The task is to find, among 14 crystals that contain selenium, one with an effective hole mass of 0.328 mₑ, give or take 0.040 mₑ. Each candidate is calculated in turn with PBEsol in CP2K. Previous work has computed the band gap for each candidate. The table collects these values.

```
candidate   structure  band gap (eV)
LaLuSe3          C2/m          0.536
ZnCdSe2         P-4m2          0.612
Ca4Te3Se        Pm-3m          1.564
Cd2PbTe2Se         Cm          0.702
RbLiSe         P4/nmm          2.234
CaSeO4         I4_1/a          2.977
La2HSeSF         P3m1          1.658
Sr5Se4O        I4/mmm          1.813
MgZnSe2         P-4m2          1.522
Ca3SeO2         P-3m1          1.095
CdPbSe2        P6_3mc          0.854
Lu4HfSe4O4       C2/m          0.853
Cd5Se2S3          R3m          0.497
MgZn2Se3        I-4m2          1.442
```

Earlier results for crystals that contain selenium show a pattern. Those with a larger band gap mostly have a larger effective hole mass. That helps steer the search. The first calculation is for Sr5Se4O. It yields 0.427 mₑ. That is too high, so the next candidate should have a smaller band gap. The choice is La2HSeSF, whose band gap is 1.658 eV. It gives 0.857 mₑ. The result for La2HSeSF moved away from the target, against the rule of thumb. So the band gap is not all that counts. The search goes on. We need to come down, so we choose MgZn2Se3, whose band gap is smaller, at 1.442 eV. This gives 0.283 mₑ. The last two results define a straight line. It reaches the target at a band gap of roughly 1.459 eV. MgZnSe2, at 1.522 eV, is the nearest candidate left, and it gives 0.306 mₑ. That makes this crystal the answer. It took four runs to find it.